## The biaxial strain in the (110) plane needed for a given minimum direct gap of RbCl (CsCl type)

This section finds the biaxial strain in the (110) plane at which the minimum direct gap of RbCl (CsCl type) comes to 4.988 eV, within 0.005 eV, using calculations with PBEsol in VASP. Calculations are available only at -1, -0.5, 0, +0.5 and +1 %.

The search begins at 0 %, which gives 5.025 eV. That is too high. To find out which way the value moves, a second run is made at +1 %, and it gives 4.955 eV. A straight line through the last two runs reaches the target at about +0.53 %. The nearest available setting is +0.5 %, which gives 4.990 eV. Since the value is now within the tolerance, no further runs are needed. The search took three runs in all.